The question here is at which strain along [010] under uniaxial stress the mean nearest-neighbour distance of ZrHfN2 (C2/m) reaches 2.2609 Å, within 0.0010 Å, and calculations with PBE in the unnamed plane-wave code are used to answer it. It should be kept in mind that the available settings are restricted to -3.6, -2.4, -1.2 and 0 %, and no calculation can be performed between or beyond them.

The search opens with a run at 0 %, which gives 2.2704 Å.

It is known that stretching a crystal usually moves its atoms apart. With the current value too high, this fixes the side on which the search must continue, and the run with -2.4 % returned 2.2511 Å.

A linear estimate from the last two results places the target at about -1.2 %, so the next run is made at -1.2 %, the closest setting available, and gives 2.2607 Å.

The result falls within the tolerance of the target, and the search is complete after three runs.